At which strain along [0001] under uniaxial stress does the band gap of Si3N4 (P6_3/m) reach 3.83 eV, within 0.03 eV? This is answered with PBEsol+D3(BJ) calculations in SIESTA 5.4.2. Before these calculations, all structures had been relaxed with PBEsol. Runs are available only at 0, +1, +2 and +3 %.

The first run, at 0 %, gives 4.03 eV. Run one sat at the edge of the available settings and came out too high. With one side left to search, +1 % is next. Result: 3.81 eV. This meets the target of 3.83 eV within tolerance, so no further runs are needed.